The question here is at which strain along [1-100] under uniaxial stress the uniaxial stress of ZrWMo4N6 (P3m1) reaches 13.430 GPa, within 1.000 GPa. We answer it with PBEsol calculations in VASP 6.6.1. You can choose from -3, -1.5, +1.5 and +3 %. Other settings cannot be run.

The first run, at +1.5 %, gives 6.912 GPa. We know that more stretching needs more tensile stress. With the current value too low, the workflow steps to +3 % and obtains 13.407 GPa. This meets the target within the tolerance. The search took two runs in total.